Among 11 crystals that contain magnesium, a crystal with a Young's modulus of 39.17 GPa, within 5.00 GPa, is sought. Calculations with MACE-MPA-0 in MACE are carried out for one candidate after another. The formation energy of each candidate, known from earlier calculations, is listed in the following table.

```
candidate      structure  formation energy (eV/atom)
MgZn5Al3GaO12         Cm                     −2.1967
Mg2ZnCdAgAu         P3m1                     −0.2227
Mg2ZnCuO4             Pm                     −1.8716
MgTi4ZnS8          F-43m                     −1.2692
Ca2MgZn2O5           R3m                     −2.2619
Mg2ZrO4           spinel                     −3.0550
MgSeO4              Cmcm                     −1.5848
CaMgSiCO6             R3                     −2.5113
Mg2ZnCdTe4            Pm                     −0.6897
Mg2ZnCuO4           P4mm                     −1.9027
MgSc2HfO6             R3                     −3.4996
```

In the earlier results for crystals that contain magnesium, the Young's modulus was mostly lower for crystals whose formation energy is higher. This trend guided the order in which candidates were examined.

The calculation for the first candidate, MgSeO4, yields 100.99 GPa. With the result too high, Mg2ZnCdTe4 is taken next, as its formation energy of −0.6897 eV/atom is higher. It gives 37.20 GPa. The target 39.17 GPa is thereby met, so this crystal was taken as the one looked for.